### Looking among crystals that contain gallium for one with a given band gap

Which of these 10 crystals that contain gallium has a band gap of 2.4 eV, give or take 0.1 eV? One candidate at a time, PBEsol calculations in the unnamed code answer that. Below is the mean atomic mass of each candidate, which is known in advance.

```
candidate    structure  mean atomic mass (u)
Ga2Au             Pnma                112.14
GaSb       zinc blende                 95.74
Ga3AlN4             Pm                 36.52
GaAl3As4         P-43m                 56.29
GaGeTe            R-3m                 89.98
ScGa7N8             Cm                 40.32
GaPt3       Cu3Au type                163.74
Ga2O3               Cc                 37.49
GaSb         CsCl type                 95.74
Na2GaTlF6        Fm-3m                 43.41
```

Among crystals that contain gallium, a higher mean atomic mass mostly goes with a smaller band gap, at least in earlier results. That is a useful guide here.

Starting with GaGeTe, the result is 0.1 eV. To bring the value up, Ga3AlN4 is next, as its mean atomic mass is lower (36.52 u). The result is 2.4 eV. Close enough: this is the crystal that was wanted.